Mo2Te3Se (P3m1): adjusting the strain along [0001] under uniaxial stress to match a given band gap

Here is a search problem. For Mo2Te3Se (P3m1), at which strain along [0001] under uniaxial stress does the band gap come to 0.81 eV within 0.01 eV? The runs use G0W0@PBE in VASP. The structures used here were relaxed beforehand with rVV10. Only the settings -2, -1, 0, +1 and +2 % are open to us, so we work with these.

As a starting point we take +1 %, which gives 0.98 eV. We are above the target and need a second point to find the direction. At +2 %, the result is 1.03 eV. The last two runs define a straight line that meets the target at around -2.4 %. At -2 %, the closest setting, we get 0.81 eV. That is within the tolerance of the target, so no further runs are needed.